### LiAgSe (P4/nmm) with the biaxial strain in the (001) plane varied to match a required strain normal to the plane

The exercise asked at which biaxial strain in the (001) plane the strain normal to the plane of LiAgSe (P4/nmm) reached −1.994 %, within 0.200 %. Calculations with PBE+D3(BJ) in SIESTA 5.4.2 were used to answer it. Only -2, -1, +1 and +2 % were open to calculation, so the answer had to be chosen from among these values.

The search started with a run at −1 %, which gave 0.932 %.

At this stage the value was too high. It is known that a crystal that is stretched in a plane usually gets thinner across it. The search therefore continued with +2 %, and the result was −2.106 %.

This was within the tolerance of the target, and the search ended after two runs.

Between the runs, interpolation gave about +1.89 % as the setting for exactly −1.994 %.